Among 11 indium-doped crystals, the aim is a change in volume per atom of 0.901 % (tolerance 0.200 %). Candidates are calculated one by one using PET-OMat-S+D3(BJ) in UPET 0.3.1. Earlier calculations give the distance to the site's neighbours of each candidate:

| candidate | crystal structure | defect | mean distance to neighbours (Å) |
|---|---|---|---|
| SiPbAs2 | R3m | In-doped, −1.5% biaxial strain in the (0001) plane, cell of 28 atoms | 2.702 |
| SiS2 | Ibam | In-doped, cell of 48 atoms | 2.451 |
| Mg5Zn2O7 | C2/m | In-doped, cell of 42 atoms | 2.211 |
| SiGe3O8 | C2 | In-doped, cell of 24 atoms | 2.045 |
| CoSi | P2_13 | In-doped, cell of 32 atoms | 2.619 |
| BaSi2 | Pnma | In-doped, cell of 24 atoms | 2.757 |
| ZrHf2Se6 | P-3m1 | In-doped, cell of 36 atoms | 2.752 |
| Mg3CdS4 | R3m | In-doped, −1.5% biaxial strain in the (111) plane, cell of 32 atoms | 2.479 |
| Zn3SeS2 | P3m1 | In-doped, cell of 36 atoms | 2.560 |
| Ge3N4 | Fd-3m | In-doped, cell of 28 atoms | 2.074 |
| Hg3TeS2 | P3m1 | In-doped, cell of 24 atoms | 2.614 |

Earlier results for indium-doped crystals show that a larger distance to the site's neighbours mostly goes with a smaller change in volume per atom, which guides the choice of candidates.

First, In-doped Mg5Zn2O7 is calculated, yielding 2.724 %. This is too high, so a crystal with a larger distance to the site's neighbours follows: In-doped Mg3CdS4, with 2.479 Å. It gives -0.194 %. From a straight line through the latest two points, the target corresponds to a distance to the site's neighbours of about 2.378 Å. We calculate In-doped SiS2 (2.451 Å), the closest match, and obtain 0.962 %. With the target of 0.901 % met, this crystal is the one sought, found after three runs.